The biaxial strain in the (010) plane at which the band gap of HfSi2SnO8 (P2) equals 3.37 eV, to within 0.01 eV, is found by calculations in GPAW with PBE. The calculations are restricted to the settings -1, 0, +1 and +2 %.

At 0 %, the first run yields 3.33 eV.

Too low. To find the direction, a second run follows at -1 %, with the result 3.37 eV.

This meets the target 3.37 eV within the tolerance. The search ends, having taken two runs.